We search 9 crystals of space group Pm that contain nitrogen for a minimum optical phonon frequency of 64.84 cm⁻¹. The tolerance is 1.00 cm⁻¹. Candidates are calculated one after the other with SevenNet-l3i5+D3(BJ) in SevenNet. Earlier calculations provide the following values of volume per atom.

```
candidate   volume per atom (Å³)
Si4GeSnN8                 11.711
HfSi4GeN8                 11.790
La2Sc2N3F3                14.918
Li2C2SN2O                 14.736
Ge3Sn3N8                  14.612
ZrSi4GeN8                 11.859
La2In2N3F3                16.077
La2Lu2N3F3                15.525
AlGaIn6N8                 14.545
```

This trend holds for crystals of space group Pm that contain nitrogen in earlier results: a larger volume per atom mostly means a lower minimum optical phonon frequency. It guides the next choice. The search begins with La2Sc2N3F3, which gives 56.71 cm⁻¹. Since this is too low, a crystal with a smaller volume per atom is taken next: AlGaIn6N8, with a volume per atom of 14.545 Å³, which gives 65.01 cm⁻¹. The result is close enough to 64.84 cm⁻¹, so this is the crystal looked for.